# The strain along [010] under uniaxial stress that gives Pb4TeSeS2 (Cmmm) a chosen uniaxial stress

At which strain along [010] under uniaxial stress does the uniaxial stress of Pb4TeSeS2 (Cmmm) reach -1.27 GPa? A deviation of 0.20 GPa is allowed. The runs use PET-OMat-S in UPET. The settings at which a calculation may be performed are restricted to -2, -1, +1 and +2 %.

The first result is 1.87 GPa. It comes from the run at +2 %. So far the result was too high. It is known that more stretching needs more tensile stress. That pointed to +1 % as the next setting. The run gave 0.99 GPa.

The last two runs give a straight line. That line hits the target at roughly -1.6 %. So the next run is at -2 %. It yields -2.46 GPa. A linear estimate from the last two runs points to about -1.0 %. The run at -1 % is the nearest possible. Its value is -1.17 GPa. The value is close enough to the target. No further runs are needed.